We search for the biaxial strain in the (0001) plane that sets the in-plane stress of Ag3AsSe3 (R3c) to -0.23 GPa within 0.05 GPa. Each run uses PET-MAD-S 1.6 in UPET. Calculations are available only at -1.5, -0.75, +0.75 and +1.5 %.

At -1.5 %, the first calculation yields -0.40 GPa. The current result is too low. It is known that more stretching needs more tensile stress. This points to -0.75 %, which yields -0.23 GPa. At -0.75 %, we obtain -0.23 GPa. This satisfies the target of -0.23 GPa.